This search finds the biaxial strain in its plane for which Ga3Se2S (single layer) reaches an ionisation energy of 6.313 eV, with a tolerance of 0.010 eV. Runs use HSE06@PBE in GPAW 26.7.0. Crystal structures were relaxed beforehand with PBE. The answer must come from runs at -1.5, 0, +1.5 and +3 %, since these are the only settings that can be computed.

Run 1 is at +1.5 %: 6.365 eV. The value is above target. To find the direction, the next run is at +3 %: 6.310 eV. This is close enough to 6.313 eV. The search is complete.